Tuning the band gap of CdCu2SnSe4 (I-42m) by share of Se replaced by S

Using HSE06 in the unnamed code, we search for the share of Se replaced by S that gives CdCu2SnSe4 (I-42m) a band gap of 1.086 eV, within 0.020 eV. The settings available for the runs were 0, 25, 50, 75 and 100 %, and no others.

The search begins at 0 %, with a result of 0.707 eV.

Because the starting setting was already at the edge of the range, a result that is too low leaves the search with only one direction to move in. Trying 50 % next gives 0.934 eV.

The straight line through the last two points meets the target at roughly 83 %. At 75 %, the closest available setting, the result is 1.078 eV.

With this result inside the tolerance, we can stop the search.